## Reaching a target band gap for GaAl3N4 (Pm) by varying the share of Al replaced by Sc

This section asks which share of Al replaced by Sc gives GaAl3N4 (Pm) a band gap of 1.2 eV, within 0.1 eV. Each run is an optB88-vdW calculation in VASP. The geometries were taken from an earlier relaxation carried out with PBE. Runs can be carried out at 0, 33.3, 66.7 and 100 % but not in between or beyond these settings.

Our first run is at 33.3 % and gives 2.9 eV. This is too high, and a single run does not show which way to go, so a second run follows at 66.7 %. It gives 2.7 eV. The step helped, though not enough. Continuing to 100 % gives 1.2 eV. The result falls within the tolerance, which completes the search in three runs.